### CuCSN (R3m): share of Cu replaced by Cd required for a target maximum gap near the Fermi level

Aim: find the share of Cu replaced by Cd at which CuCSN (R3m) has a maximum gap near the Fermi level of 1.592 eV, within 0.200 eV. Calculations with PBEsol in the unnamed code. Only the following settings are open for runs: 0, 6.25, 12.5 and 25 %.

At 6.25 % the first run gives 1.254 eV. Too low. One run does not show which way to go, so a second run at 0 %: 2.079 eV. Between 0 % and 6.25 % there is no further setting, and the target 1.592 eV lies between their results without either being within tolerance. Nearest result: 1.254 eV, from 6.25 %. Estimated crossing by straight line: about 3.7 %.